Among 14 crystals with the Heusler structure that contain copper, one with a shear modulus of 48.4 GPa, within 1.0 GPa, is sought. Calculations with PBEsol in Quantum ESPRESSO are run one candidate at a time. The table below shows the formation energy for each candidate. The values come from earlier calculations.

```
candidate	formation energy (eV/atom)
ZrZnCu2	-0.247
ScInCu2	-0.355
YScCu2	-0.229
TiGaCu2	-0.277
TaGaCu2	0.077
TiAlCu2	-0.331
MgZnCu2	-0.089
Al2CoCu	-0.370
HfInCu2	-0.215
ZrAlCu2	-0.384
NbAlCu2	-0.075
LiZnCu2	-0.086
Al2NiCu	-0.447
LiCu2Ge	-0.199
```

Among crystals with the Heusler structure that contain copper, a higher formation energy mostly goes with a lower shear modulus. This follows from earlier results and guides the search.

We start with YScCu2, which gives 33.8 GPa. The value falls short of the target. ZrAlCu2, whose formation energy is lower at -0.384 eV/atom, is calculated next. It gives 52.3 GPa. A straight line through the last two points suggests a formation energy of about -0.351 eV/atom. The candidate left that comes nearest is ScInCu2, with -0.355 eV/atom. It gives 52.3 GPa. The result is above the target. The next choice is TiAlCu2, with a higher formation energy of -0.331 eV/atom. It gives 64.5 GPa. The result for TiAlCu2 went the wrong way. The formation energy is clearly not the only factor. The search goes on. Since the value is too high, we move to a higher formation energy. The candidate is ZrZnCu2 (-0.247 eV/atom), which gives 48.1 GPa. This crystal is the one we looked for. The search ends here.